**Biaxial strain in the (001) plane required for a target volume per atom in IrO2 (rutile)**

Goal: a volume per atom of 10.26 Å³ for IrO2 (rutile), within 0.03 Å³, set by biaxial strain in the (001) plane. All runs are PBE calculations in VASP 6.6.1. The available settings are limited to -4.5, -3, -1.5 and 0 %. No other values can be run.

The first run, at 0 %, gives 10.96 Å³. The value is too high. Since stretching a crystal usually gives it more volume, the next run uses −3 %, which gives 10.50 Å³. A straight line through the last two runs reaches the target near −4.6 %. The nearest available setting, −4.5 %, gives 10.27 Å³. With this result inside the tolerance, the search ends. It took three runs.

The following table summarizes each run in the sequence in which it was carried out.

```
strain (%)  volume per atom (Å³)
0                          10.96
−3                         10.50
−4.5                       10.27
```